**Finding the share of Ge replaced by P that gives GeSn (wurtzite) a chosen lattice parameter c**

Task: find the share of Ge replaced by P that brings the lattice parameter c of GeSn (wurtzite) to 7.1278 Å. The result may deviate by 0.0050 Å. We compute with PET-MAD-S 1.6 in UPET. Only the following settings can be computed: 0, 5.56, 12.5 and 25 %.

A run at 25 % comes first. It returns 6.9155 Å.

An extreme setting was tried first. The value there is too low. Only one direction is left open. Setting 5.56 % is run next. It yields 7.1151 Å.

The value moved toward the target but fell short of it. We go further, to 0 %. The result is 7.1266 Å.

This is close enough. The search is complete after three runs.